The search covers 10 crystals of space group P-6m2 and seeks a linear thermal expansion coefficient at 300 K of 5.97 ×10⁻⁶/K, within 0.50 ×10⁻⁶/K. Each step is one PBEsol calculation in VASP.

Earlier calculations give the shear modulus of each candidate:

```
candidate	shear modulus (GPa)
TiNbN2	188.3
ZrTiN2	149.8
NiRu3	161.3
Al3Ag	35.8
Al3Ni	26.0
TiNbC2	80.5
VWN2	242.1
BaScGeH	28.7
RbSrCO3F	24.1
CaScGeH	26.5
```

In earlier results for crystals of space group P-6m2, shear moduli and linear thermal expansion coefficients at 300 K mostly move in opposite directions. A higher shear modulus thus suggests a smaller linear thermal expansion coefficient at 300 K.

The search starts with NiRu3, which gives 6.75 ×10⁻⁶/K.

To lower the result, the next crystal has a higher shear modulus: TiNbN2, 188.3 GPa, giving 5.52 ×10⁻⁶/K.

The search is over: this is the crystal sought. Total: two runs.